The question is which of 11 crystals that contain barium has a maximum zone-centre phonon frequency without LO shift of 620.2 cm⁻¹, within 20.0 cm⁻¹. I calculate the maximum zone-centre phonon frequency without LO shift with PBE in Quantum ESPRESSO 7.5, one candidate at a time. Here is the known mean atomic mass of every candidate.

```json
[
  {"candidate": "Ba2HfO4 (I4/mmm)", "mean atomic mass (u)": 73.88},
  {"candidate": "Ba2SrPbO (P4/mmm)", "mean atomic mass (u)": 117.10},
  {"candidate": "BaCl2 (fluorite)", "mean atomic mass (u)": 69.41},
  {"candidate": "Ba2NbAlO6 (P4/mmm)", "mean atomic mass (u)": 49.05},
  {"candidate": "BaTaO3 (cubic perovskite)", "mean atomic mass (u)": 73.26},
  {"candidate": "Ba2TiPbO6 (Amm2)", "mean atomic mass (u)": 62.57},
  {"candidate": "Ba2I2O (Cmmm)", "mean atomic mass (u)": 108.89},
  {"candidate": "BaPbPI (Pmm2)", "mean atomic mass (u)": 125.60},
  {"candidate": "BaPbAsBr (Pmm2)", "mean atomic mass (u)": 124.84},
  {"candidate": "Ba2AlSbO6 (P4/mmm)", "mean atomic mass (u)": 51.94},
  {"candidate": "BaSrSeO (P4/mmm)", "mean atomic mass (u)": 79.98}
]
```

The choice follows a trend from earlier results for crystals that contain barium: a higher mean atomic mass mostly comes with a lower maximum zone-centre phonon frequency without LO shift.

The first candidate is Ba2I2O, with a maximum zone-centre phonon frequency without LO shift of 313.3 cm⁻¹. The value is too low. Next is BaCl2, with a lower mean atomic mass of 69.41 u, and it gives 153.2 cm⁻¹. Against the rule of thumb, BaCl2 takes me further from the target. Clearly more than the mean atomic mass matters. Since the result lies below the target, I pick Ba2NbAlO6, whose mean atomic mass is lower at 49.05 u. It gives 649.5 cm⁻¹. The linear estimate from the last two results points to a mean atomic mass of about 50.25 u. Ba2AlSbO6 is nearest among those left, with 51.94 u, and comes out at 628.0 cm⁻¹. It falls within the tolerance, so this crystal is the one, found after four runs.